Using PBE+D3(BJ) in VASP, I searched for the biaxial strain in the (010) plane at which Sb4Te3Se3 (Pmn2_1) has a volume per atom of 28.68 Å³, within 0.03 Å³. The answer has to come from runs at -1, -0.5, 0, +0.5 and +1 %, as I cannot run at any other setting.

The first run, at 0 %, gives 28.83 Å³.
The current value is too high. From physics, stretching a crystal usually gives it more volume. The next setting is therefore −1 %, and there the value is 28.55 Å³.
Taking the last two runs and joining them by a straight line gives about −0.54 % for the target. Running −0.5 %, the closest available, gives 28.69 Å³.
I accepted this value, since it lies within the tolerance, and made no further runs.

The runs described above are listed below in chronological order.

| strain (%) | volume per atom (Å³) |
|---|---|
| 0 | 28.83 |
| −1 | 28.55 |
| −0.5 | 28.69 |